Si2GeSn (P-4m2): finding the strain along [001] under uniaxial stress for a given volume per atom

Target: a volume per atom of 23.810 Å³ for Si2GeSn (P-4m2), within 0.010 Å³. Variable: strain along [001] under uniaxial stress. Method: PBEsol in GPAW. The set of possible settings is fixed. It consists of -3, -2, -1 and 0 %.

Start at 0 %. Result: 24.087 Å³. Because stretching a crystal usually gives it more volume and the current value is too high, the next setting to try is -2 %. This yields 23.901 Å³.

Draw a straight line through the last two results. It meets the target at roughly -3.0 %. Next run: -3 %, giving 23.814 Å³. That meets the tolerance, and the search stops after three runs.